MgCdSn2O6 (R3): steering its mean nearest-neighbour distance with the biaxial strain in the (11-20) plane

The task is to find the biaxial strain in the (11-20) plane at which MgCdSn2O6 (R3) has a mean nearest-neighbour distance of 2.0847 Å, within 0.0004 Å. Calculations with SevenNet-l3i5+D3(BJ), run in SevenNet 0.13.0, provide the answer. The available runs cover -1.5, -0.75, 0, +0.75 and +1.5 % and nothing in between.

A first run at 0 % returns 2.0811 Å. It is known that stretching a crystal usually moves its atoms apart. With the current value too low, the search moves to +0.75 % and obtains 2.0833 Å. Treating the change between the last two runs as linear, we expect the target near +1.23 %. The run at +1.5 %, the nearest available, gives 2.0855 Å. The search ends without a match. The target, 2.0847 Å, falls between the results for +0.75 % and +1.5 %, two adjacent settings, yet both miss it by more than the tolerance. The nearest result is 2.0855 Å, from +1.5 %. Drawing a straight line between the two results puts the target at roughly +1.23 %.

The following table collects each run described so far, from first to last.

| strain (%) | mean nearest-neighbour distance (Å) |
|---|---|
| 0 | 2.0811 |
| 0.75 | 2.0833 |
| 1.5 | 2.0855 |